The task is to find the biaxial strain in the (001) plane that brings the density of HgH4C3NCl2 (P-1) to 3.259 g/cm³ within 0.008 g/cm³. To this end, calculations were performed with HSE06+D3 in VASP. The available settings are limited to 0, +1, +2 and +3 %, and calculations at intermediate values are not possible.

The initial run was made at 0 % and produced 3.415 g/cm³. It is established that stretching a crystal usually lowers its density. Given that the value so far is too high, the next setting to examine is +2 %, and its result is 3.311 g/cm³. A linear estimate from the last two results places the target at about +3.0 %. The run was made at +3 %, the closest setting available, and yielded 3.263 g/cm³. The tolerance is met, and the search is accordingly closed.